This search looks through 8 arsenic vacancies for a defect formation energy of 2.123 eV, within 0.080 eV. I ran SevenNet-0+D3(BJ) calculations in SevenNet 0.13.0 for one candidate after another.

For each candidate, the outward shift of the neighbours from earlier calculations is as follows.

| candidate | crystal structure | defect | mean outward shift of neighbours (Å) |
|---|---|---|---|
| Ga3AsN2 | Cmc2_1 | As vacancy, cell of 35 atoms | −0.356 |
| In6As5P | Cm | As vacancy (site 2 of 5), cell of 35 atoms | −0.526 |
| BAs | zinc blende | As vacancy, cell of 53 atoms | 0.235 |
| AlGaAsP | R3m | As vacancy, cell of 27 atoms | −0.433 |
| AlAs | zinc blende | As vacancy, cell of 31 atoms | −0.493 |
| Al2In3As2P3 | R3m | As vacancy (next to 4 Al), cell of 29 atoms | −0.345 |
| Al3In3As5P | Pmm2 | As vacancy (site 5 of 5), cell of 23 atoms | −0.151 |
| AlInAsP | R3m | As vacancy (next to 3 Al and 1 In), cell of 31 atoms | −0.356 |

Among arsenic vacancies, earlier results indicate that a larger outward shift of the neighbours usually comes with a higher defect formation energy. This tells me which candidate to try.

Starting candidate: the As vacancy in Al2In3As2P3, result 3.633 eV. Since the value exceeds the target, I took the As vacancy in In6As5P, whose outward shift of the neighbours is smaller at −0.526 Å. The result was 1.352 eV. The two latest results, joined by a straight line, point to an outward shift of the neighbours of roughly −0.465 Å. I chose the As vacancy in AlAs, whose outward shift of the neighbours of −0.493 Å is closest, and got 3.249 eV. The search closes without a match. Judging by the guiding rule and what I have computed so far, the outward shift of the neighbours of the wanted crystal should be between −0.526 Å and −0.493 Å. Among the candidates I have not yet tried, none lies in this window. The nearest value I obtained was the As vacancy in In6As5P's, at 1.352 eV.